Target minimum direct gap: a search through crystals that contain oxygen

This search covers 12 crystals that contain oxygen. It looks for a minimum direct gap of 1.6 eV, within 0.2 eV. Each run is an HSE06@PBE calculation in GPAW for a single candidate. The crystal structures had been relaxed with PBE+D3(BJ) before these calculations.

The candidates and their known mean atomic masses are as follows.

```
candidate	structure	mean atomic mass (u)
MgSnO2	Cm	43.8
GeO2	I4/m	34.9
Zn2CdSn3O6	P4mm	57.9
MgSnO2	I4mm	43.8
H3OF	Pnma	7.6
ZnCdSnO3	P4mm	57.4
SiCO4	Cmmm	17.3
SO2	Pmc2_1	21.4
LiGaH4O4	P2/m	14.5
ZrPbI2O2	P4mm	97.4
MoSnTeO8	P3m1	42.8
MgCdSnO3	P4mm	50.6
```

Among crystals that contain oxygen, a higher mean atomic mass mostly goes with a smaller minimum direct gap. Earlier results show this. The search uses it as a guide. Run 1: MoSnTeO8. Result: 3.2 eV. Since the value is too high, ZnCdSnO3 follows. Its mean atomic mass of 57.4 u is higher. The calculation gives 1.4 eV. This is the crystal looked for. The search concludes.